At which biaxial strain in the plane normal to [001] does the shortest interatomic distance of Mo (bcc) reach 2.680 Å within 0.002 Å? Determined by calculations with PBEsol in the unnamed plane-wave code. Only the settings -2.69, 0, +0.35 and +1.04 % are available for runs.

Starting at 0 %, the result is 2.710 Å. The value so far is too high. Since stretching a crystal usually moves its atoms apart, the next setting is -2.69 %, which gives 2.681 Å. That matches 2.680 Å within tolerance, and the search stops here, after two runs.